Screening crystals that contain niobium by their net spin moment per atom

Which of 9 crystals that contain niobium has a net spin moment per atom of 0.909 μB, within 0.030 μB? To find out, we calculate the net spin moment per atom with r2SCAN in GPAW, one candidate at a time. The table below lists the volume per atom for each candidate, taken from earlier calculations.

| candidate | structure | volume per atom (Å³) |
|---|---|---|
| Nb3VO8 | Cmmm | 11.449 |
| NbCo2Pt | Heusler | 13.955 |
| TiNbCo4 | F-43m | 12.716 |
| NbCo2Ni | P4/mmm | 11.920 |
| TaNb2Cr3N6 | P31m | 11.834 |
| NbCrN2 | P3m1 | 11.830 |
| NbAlCo2 | Heusler | 13.095 |
| Nb2CrCN2 | P-3m1 | 10.389 |
| Nb3MoO8 | Cmmm | 11.682 |

Earlier results for crystals that contain niobium show that those with a larger volume per atom mostly have a larger net spin moment per atom. We used this to guide our choice of candidates.

First we calculate NbAlCo2, which gives 0.500 μB.

This is too low, so we next take a crystal with a larger volume per atom: NbCo2Pt, whose volume per atom is 13.955 Å³. It gives 0.890 μB.

This is the crystal we were looking for, so the search ends here after two runs.